The question in this section is which of 8 films that contain tungsten has a density of states near the Fermi level of 0.499 states/eV per atom, to within 0.020 states/eV per atom. The density of states near the Fermi level was calculated one candidate at a time with PBE in VASP 6.6.1.

For each of the candidates, the mean nearest-neighbour distance is known from previous calculations. These values are given below.

```
candidate      crystal structure                     film  mean nearest-neighbour distance (Å)
NbW2Mo3(010)                Cmm2                    6.8 Å                                 2.71
W3Mo2(100)                  C2/m                    6.5 Å                                 2.62
TiWC2(10-10)                R-3m                    3.5 Å                                 2.05
Mg5In2W7(100)                  –  12 Å, In at the surface                                 2.71
WSiGe(001)                     –   8 Å, Ge at the surface                                 2.64
WSi2(110)                 I4/mmm                   11.4 Å                                 2.55
Hf3WO8(100)                 Cmmm                    6.8 Å                                 1.97
NbW4(0001)                  R-3m                   13.9 Å                                 2.67
```

For films that contain tungsten, earlier results suggest that a larger mean nearest-neighbour distance usually goes with a higher density of states near the Fermi level. This trend helped to decide which candidate to try next.

1. For the first candidate, NbW4(0001), the density of states near the Fermi level is 0.745 states/eV per atom.
2. As this is too high, a crystal with a smaller mean nearest-neighbour distance was needed, and WSi2(110), at 2.55 Å, gives 0.510 states/eV per atom.

This is close enough to 0.499 states/eV per atom to meet the tolerance, so this crystal is the one that was wanted.